The task is to find, among 9 films with (110) faces, a crystal whose ionisation energy is 7.08 eV, with a tolerance of 0.10 eV. Each candidate is calculated in turn using RPBE in GPAW 26.7.0. The calculations use structures that had previously been relaxed with PBE.

The table below lists the band gap of each candidate, taken from earlier calculations.

\begin{tabular}{lrrr}
\hline
candidate & crystal structure & film & band gap (eV) \\
\hline
BeS(110) & zinc blende & 5.2 Å & 3.92 \\
ZnS(110) & zinc blende & 3.8 Å & 3.15 \\
SiSn(110) & zinc blende & 8.6 Å, H-capped & 1.32 \\
HgSe(110) & zinc blende & 6.6 Å & 0.77 \\
MgO(110) & – & 10 Å, Mg at the surface & 2.11 \\
AlCuTe2(110) & I-42d & 10.8 Å & 0.99 \\
Si(110) & Ia-3 & 7.1 Å, H-capped & 1.15 \\
CsKF2(110) & P4/mmm & 5.8 Å & 4.13 \\
SiCO4(110) & C222\_1 & 9.0 Å & 4.89 \\
\hline
\end{tabular}

Earlier results for films with (110) faces show that those with a larger band gap mostly have a higher ionisation energy. This guides the choice of the next candidate.

First, SiSn(110) is calculated, giving 4.49 eV.

As the result lies below the target, the next choice is CsKF2(110), with a larger band gap of 4.13 eV. It gives 5.02 eV.

The result is below the target. We therefore move to a larger band gap and take SiCO4(110) (4.89 eV), which gives 8.43 eV.

This brings the search to a close after three runs. The target was 7.08 eV, and the results indicate that the wanted crystal should have a band gap between 4.13 eV and 4.89 eV. Since no untried candidate lies between these values, nothing further is computed. The best approach came from SiCO4(110), at 8.43 eV.